Finding the share of S replaced by Te that gives WS2 (P6_3/mmc) a chosen lattice parameter c

The task is to find the share of S replaced by Te at which WS2 (P6_3/mmc) has a lattice parameter c of 13.9677 Å, to within 0.0400 Å. The calculations use r2SCAN+rVV10 in the unnamed plane-wave code. Only the following settings are available for runs: 0, 37.5, 62.5, 75 and 100 %.

Starting at 75 %, we find 14.0594 Å. The value is above the target. With only one run we do not yet know the direction, so we try 100 % and obtain 14.2099 Å. If the value changes linearly, the target lies at about 60 %. So we take 62.5 %, the nearest setting, and find 13.9625 Å. That is within the tolerance, and the search is complete.

For reference, all runs are collected in the following table in the order they were made.

```
share replaced (%),c (Å)
75,14.0594
100,14.2099
62.5,13.9625
```